Among 8 crystals of space group I4/mmm that contain chlorine, we look for a band gap of 0.288 eV with a tolerance of 0.010 eV. The band gap of each candidate is calculated with r2SCAN+D3(BJ) in VASP 6.6.1, one at a time.

The table below lists the mean nearest-neighbour distance for each candidate. These values come from earlier calculations.

| candidate | mean nearest-neighbour distance (Å) |
|---|---|
| AuCl | 2.637 |
| HgCl | 2.458 |
| Na2La2AsCl5 | 2.833 |
| Ca3Cu2Cl2O4 | 2.226 |
| Mg3Cu2Cl2O4 | 2.129 |
| Na2La2BiCl5 | 2.893 |
| Na2La2SbCl5 | 2.882 |
| Na2La2NCl5 | 2.741 |

For crystals of space group I4/mmm that contain chlorine, earlier results give a useful rule: when the mean nearest-neighbour distance is larger, the band gap is mostly larger too. The choice below follows this rule.

Starting with Na2La2NCl5, we obtain 0.152 eV.

The value is short of the target, so a crystal with a larger mean nearest-neighbour distance comes next. For Na2La2AsCl5, with 2.833 Å, the result is 0.293 eV.

The result lies within the tolerance around the target, which makes this crystal the answer to the search.